**Matching a wanted density for Sc3Al4GaN8 (Cm) by adjusting the biaxial strain in the (010) plane**

Target: a density of 3.67 g/cm³ for Sc3Al4GaN8 (Cm), give or take 0.01 g/cm³. The setting to find is the biaxial strain in the (010) plane. Calculations are done with PBEsol in VASP 6.6.1. The available settings are -2, -1, 0, +1 and +2 %. There are no runs at any other setting.

The first calculation, at 0 %, yields 3.72 g/cm³.

We know that stretching a crystal usually lowers its density. With the current value too high, that points to +2 %, and the run there gives 3.63 g/cm³.

A linear estimate from the last two runs gives about +1.1 %. The closest available setting is +1 %, and it gives 3.68 g/cm³.

That meets the target of 3.67 g/cm³ within the tolerance, which ends the search.